The question is which of 12 crystals that contain molybdenum has a density of states near the Fermi level within 0.020 states/eV per atom of 0.579 states/eV per atom. HSE06 calculations in VASP 6.6.1 are done for one candidate at a time. All structures used here had previously been relaxed with r2SCAN.

The mean atomic mass of each candidate is already known and is listed below.

| candidate | mean atomic mass (u) |
|---|---|
| TiMoC2 (R-3m) | 42 |
| MoN (NiAs type) | 55 |
| TiMo (Cmmm) | 72 |
| TiMoCN (R3m) | 42 |
| GaMo2C (P6_3/mmc) | 68 |
| NbMo (Cmmm) | 94 |
| HfNb2MoC4 (C2/m) | 64 |
| MoS2 (rutile) | 53 |
| TiMoN2 (R-3m) | 43 |
| WMo (Cmmm) | 140 |
| PtMo3 (Pm-3n) | 121 |
| MoP (rock salt) | 63 |

For crystals that contain molybdenum, earlier results indicate that the density of states near the Fermi level is mostly higher when the mean atomic mass is higher. This rule guided the next choice.

1. HfNb2MoC4 is calculated first. Its density of states near the Fermi level is 0.306 states/eV per atom.
2. The result is too low, so a crystal with a higher mean atomic mass is chosen next: NbMo, with 94 u. It gives 0.528 states/eV per atom.
3. Because the result is too low, PtMo3 is calculated next, as its mean atomic mass of 121 u is higher. It gives 0.574 states/eV per atom.

Since the result agrees with 0.579 states/eV per atom, this crystal is the one that was looked for.